Calculations with PBEsol in VASP are used to identify which of 12 crystals of three elements has an electronic permittivity of 4.791, within 0.100. The candidates are treated one at a time. The minimum direct gap of each candidate is known from earlier calculations and is listed below.

```
candidate,structure,minimum direct gap (eV)
Si3CO8,Cmmm,2.1
AlBN2,P-4m2,2.9
ZnBeS2,P-4m2,3.1
MgSc2O4,R3m,3.3
InAsS4,I-4,2.1
Sr3SeS2,P-3m1,2.6
K2BrCl,C2/m,4.5
TaFeSb,half-Heusler,1.5
MgCdO2,Pmmn,1.6
NaTaO3,Fd-3m,3.1
RbZnBr3,P6_3/mmc,3.1
YInO3,P3m1,2.0
```

Earlier results for crystals of three elements show that those with a larger minimum direct gap mostly have a lower electronic permittivity. This guides the choice of candidates.

A first calculation for K2BrCl yields 2.506. The result lies below the target. Moving to a smaller minimum direct gap, the next candidate is MgSc2O4, at 3.3 eV, and it gives 4.139. A straight line through the last two results puts the target at a minimum direct gap of about 2.8 eV. Of those left, AlBN2 comes nearest (2.9 eV), and it gives 4.859. This crystal is the one looked for, and no further candidates need to be examined.